Lattice parameter b of Ni3B (Pnma) as a function of pressure

Ni3B (Pnma): the pressure that gives a lattice parameter b of 6.4551 Å within 0.0050 Å is sought. Each run uses PBEsol in Quantum ESPRESSO 7.5. We can compute at 0, 3, 6 and 12 GPa, and at no setting in between.

First run at 0 GPa gives 6.5434 Å. Current result: too high. Because pressure usually shortens the lattice parameters, 6 GPa is the setting to try next. The run gives 6.4939 Å. Straight-line estimate: 10.7 GPa. Next run at 12 GPa, the nearest available, returns 6.4531 Å. At 12 GPa the result, 6.4531 Å, meets the target of 6.4551 Å.